Which of 9 copper vacancies has a defect formation energy of 1.47 eV, within 0.04 eV? Candidates were calculated one at a time with PBE in GPAW.

Each candidate's outward shift of the neighbours, known from previous calculations, is shown in the table below.

```
candidate   crystal structure                                                                                defect  mean outward shift of neighbours (Å)
AlGaCu2S4                 I-4  Cu vacancy (site 1 of 2), +2.25% biaxial strain in the (001) plane, cell of 31 atoms                                 -0.03
MgZrCu2C2              P4/mmm                                                          Cu vacancy, cell of 23 atoms                                  0.01
GaInCu2S4                 I-4                                            Cu vacancy (site 1 of 2), cell of 31 atoms                                 -0.04
AlInCu2Se4                I-4                                            Cu vacancy (site 2 of 2), cell of 31 atoms                                 -0.09
TiCu                  WC type                                                          Cu vacancy, cell of 35 atoms                                 -0.05
CdCu2SnTe4              I-42m                                                          Cu vacancy, cell of 31 atoms                                 -0.09
BaGa4Cu3               P4/mmm                                            Cu vacancy (8-fold site), cell of 31 atoms                                 -0.11
Cu2ZnSnSe4                I-4                                            Cu vacancy (site 1 of 2), cell of 31 atoms                                 -0.10
ZnBe4Cu                 F-43m                                                          Cu vacancy, cell of 47 atoms                                 -0.01
```

The candidates were ordered using earlier results for copper vacancies: in those, a larger outward shift of the neighbours mostly meant a higher defect formation energy.

First, the Cu vacancy in AlInCu2Se4 was calculated: 0.41 eV. The value was below the target. A larger outward shift of the neighbours was needed, and the Cu vacancy in MgZrCu2C2, at 0.01 Å, gave 1.73 eV. From the last two results, a linear estimate placed the target near an outward shift of the neighbours of -0.01 Å. The candidate closest to this, the Cu vacancy in ZnBe4Cu with -0.01 Å, gave 1.50 eV. That result was within the tolerance, and the search among the crystals ended with this one.